The question is at which pressure the density of SiPbSb2 (R3m) reaches 7.2 g/cm³, to within 0.1 g/cm³. We answer it by calculation with LDA in CP2K 2026.2. It is worth stating the constraint explicitly: the only settings available for runs are 0, 1, 2 and 4 GPa.

The first calculation is done at 0 GPa. It gives 6.0 g/cm³. The value so far is too low. Since pressure raises the density, the next setting should lie on the side this indicates, and so we take 1 GPa, which gives 7.0 g/cm³. The last step went the right way but not far enough, so we go on to 2 GPa. This gives 7.2 g/cm³. That meets the tolerance, and we can stop after three runs.

It helps to have the runs side by side, so here they are in the order in which they were performed.

| pressure (GPa) | density (g/cm³) |
|---|---|
| 0 | 6.0 |
| 1 | 7.0 |
| 2 | 7.2 |